The question considered here is which of 12 crystals of three elements reaches a mean nearest-neighbour distance of 2.074 Å to within 0.009 Å. Calculations in GPAW 26.7.0 with PBE+U address it, candidate by candidate. The following table lists the known mean atomic mass of each candidate.

| candidate | structure | mean atomic mass (u) |
|---|---|---|
| ZrNbF6 | Fm-3m | 37.26 |
| AlCuSe2 | R-3m | 62.12 |
| CdCoF4 | Cmmm | 41.22 |
| CrMoO6 | P4mm | 30.49 |
| TaSbO5 | Pm | 54.67 |
| NaWO3 | cubic perovskite | 50.97 |
| ZrTaF6 | Fm-3m | 48.27 |
| AlCuO2 | R-3m | 30.63 |
| GaCuO2 | P6_3/mmc | 41.32 |
| SrTiO3 | cubic perovskite | 36.70 |
| MgCdF4 | Cmmm | 35.45 |
| AgWO3 | cubic perovskite | 67.94 |

Earlier results for crystals of three elements show that those with a higher mean atomic mass mostly also have a larger mean nearest-neighbour distance. This tendency guides the choice of candidates here.

For AlCuSe2, the first crystal considered, the mean nearest-neighbour distance comes out as 2.366 Å. This value is too high, so a crystal with a lower mean atomic mass is considered next: CdCoF4, whose mean atomic mass is 41.22 u. It gives 2.101 Å. A linear estimate from the last two results puts the target near a mean atomic mass of 39.09 u. The closest remaining candidate is ZrNbF6 (37.26 u), which yields 2.076 Å. The result matches the target of 2.074 Å within the tolerance, so this crystal is identified as the one sought.